## Selection of a crystal with a target Young's modulus from crystals of four elements

The aim is to identify which of 9 crystals of four elements has a Young's modulus of 105.8 GPa within 4.0 GPa. Candidates are calculated one after another with PBE in VASP 6.6.1.

The following table lists the mean nearest-neighbour distance of every candidate, as known from earlier calculations.

\begin{tabular}{lr}
\hline
candidate & mean nearest-neighbour distance (Å) \\
\hline
MgPbSeS (Pmm2) & 2.671 \\
AlGaAg2O4 (P-3m1) & 2.017 \\
ZnCdHg2Te4 (Pmm2) & 2.778 \\
Zr4Co4Sb3As (P-43m) & 2.602 \\
CsCdI2Cl (Pmmm) & 3.088 \\
AlGaInP3 (Cm) & 2.409 \\
AlAgSeS (I2\_12\_12\_1) & 2.393 \\
ScInCu2O4 (P2/m) & 1.929 \\
Zn2CdHgS4 (Cm) & 2.414 \\
\hline
\end{tabular}

Candidates are selected using a trend found in earlier results for crystals of four elements: those with a larger mean nearest-neighbour distance mostly have a lower Young's modulus.

For Zn2CdHgS4, the first candidate, the calculated Young's modulus is 59.0 GPa. A smaller mean nearest-neighbour distance is sought in the next candidate because the last result lies below the target. This leads to ScInCu2O4, with 1.929 Å, which gives 105.0 GPa. This crystal is therefore accepted as the one looked for, and the search is concluded.